### Searching crystals that contain lutetium for a crystal with a chosen band gap

This search aims to find which of 15 crystals that contain lutetium reaches a band gap of 2.5 eV, to within 0.1 eV. The calculations use PBE in SIESTA, one crystal after another.

The table below gathers the mean nearest-neighbour distance of each candidate, taken from earlier calculations.

\begin{tabular}{lrr}
\hline
candidate & structure & mean nearest-neighbour distance (Å) \\
\hline
SrLuAl4Ge4 & P2/m & 2.6515 \\
Ba2LuNbO6 & Fm-3m & 2.2288 \\
LuAl3 & Cu3Au type & 2.9556 \\
NaLuSe2 & R-3m & 2.8858 \\
LuBr2 & fluorite & 2.9888 \\
KLuS2 & R-3m & 2.8353 \\
Lu2Zr2O7 & Fd-3m & 2.1409 \\
LuYO3 & I4/mcm & 2.1999 \\
LuAlAu & half-Heusler & 2.8213 \\
LuTaO4 & I-4m2 & 2.0216 \\
LuHg & CsCl type & 3.1102 \\
LuMgAlO4 & I4mm & 1.8833 \\
LuScGaAu & F-43m & 2.9994 \\
LuAlO3 & P6\_3/mmc & 1.9489 \\
Lu2AlGaO6 & Cm & 1.9057 \\
\hline
\end{tabular}

The choice is guided by a trend seen in earlier results for crystals that contain lutetium: those with a larger mean nearest-neighbour distance mostly have a smaller band gap.

First in line is LuAlO3, with a calculated band gap of 3.3 eV. Being too high, the result points towards a larger mean nearest-neighbour distance, so LuYO3 is tried next. Its mean nearest-neighbour distance is 2.1999 Å, and it yields 2.1 eV. On a linear estimate from the last two results, the target lies at a mean nearest-neighbour distance near 2.1162 Å. Lu2Zr2O7, with 2.1409 Å, is the closest of the remaining crystals and gives 2.3 eV. The value lies below the target. A smaller mean nearest-neighbour distance is needed, and LuTaO4, with 2.0216 Å, gives 2.5 eV. This result is close enough to the target of 2.5 eV, which makes this crystal the one sought.